In this part I wanted to find out which of 8 crystals of space group Pnma has a linear thermal expansion coefficient at 300 K of 18.15 ×10⁻⁶/K, within 0.40 ×10⁻⁶/K. I calculated the linear thermal expansion coefficient at 300 K for one candidate at a time with PET-OMAD-S in UPET. The following table shows the shear modulus of the candidates, as known from earlier calculations.

| candidate | shear modulus (GPa) |
|---|---|
| ScPdSi | 64.4 |
| ZrSi | 90.1 |
| TiNiSi | 104.1 |
| HfWSi | 118.2 |
| NbPdSi | 80.3 |
| TiPtSi | 89.6 |
| TiPdSi | 83.8 |
| Ba2Si | 13.5 |

I chose the next candidate based on earlier results for crystals of space group Pnma, where a higher shear modulus usually comes with a smaller linear thermal expansion coefficient at 300 K.

The search started with TiNiSi, whose linear thermal expansion coefficient at 300 K turned out to be 8.75 ×10⁻⁶/K. Because the result was too low, I looked for a lower shear modulus and chose Ba2Si at 13.5 GPa. I got 18.64 ×10⁻⁶/K. To bring the result down, I went to ScPdSi, which has a higher shear modulus (64.4 GPa). Its result was 10.93 ×10⁻⁶/K. In the end, the search gave no crystal in the range I needed. My results and the search rule placed the wanted shear modulus between 13.5 GPa and 64.4 GPa, and none of the candidates still open to me has a value there. The nearest result I obtained belongs to Ba2Si, with 18.64 ×10⁻⁶/K.